This section describes how I searched 14 crystals of space group P3m1 that contain sulfur for a density of 4.8 g/cm³ (within 0.1 g/cm³), computing the density for each candidate in turn with r2SCAN+D3(BJ) in the unnamed plane-wave code.

The following table lists the mean atomic mass of each candidate, which was known before the search.

```
candidate     mean atomic mass (u)
PtSnS4                       73.67
AlGaIn2Se3S                  74.41
Zr2Hf3Se7S3                  91.13
W2Se3S                      106.11
AlAgS2                       49.74
TiSn2SeS5                    58.28
Zn4Te2SeS                    78.47
HfSn2SeS5                    72.80
WMo2Te2Se2S2                 94.78
ReW2MoS8                     75.53
ZrSn2SeS5                    63.10
ZrSn2Se2S4                   68.31
Sn2Se3S                      84.40
ZrHf4Se8S2                  100.07
```

Earlier results for crystals of space group P3m1 that contain sulfur show that those with a higher mean atomic mass mostly have a higher density. I used this to guide the choice of the next candidate.

Starting with ReW2MoS8, I obtain 7.0 g/cm³.

Since the result exceeds the target, the next candidate has a lower mean atomic mass. I took AlAgS2 (49.74 u) and obtained 4.6 g/cm³.

A linear estimate from the last two points gives a mean atomic mass of about 51.89 u, so I chose TiSn2SeS5, whose mean atomic mass of 58.28 u is the nearest among the remaining candidates. This gives 4.3 g/cm³.

This does not follow the rule of thumb: TiSn2SeS5 lies further from the target. The mean atomic mass alone therefore does not decide the result, and I continued. To raise the result, I turned to ZrSn2SeS5, which has a higher mean atomic mass of 63.10 u. Its result is 4.5 g/cm³.

Linearly, the last two results suggest a mean atomic mass of roughly 70.33 u. The nearest remaining candidate, ZrSn2Se2S4 (68.31 u), gives 4.8 g/cm³.

The search therefore ends here, with this crystal as the one sought.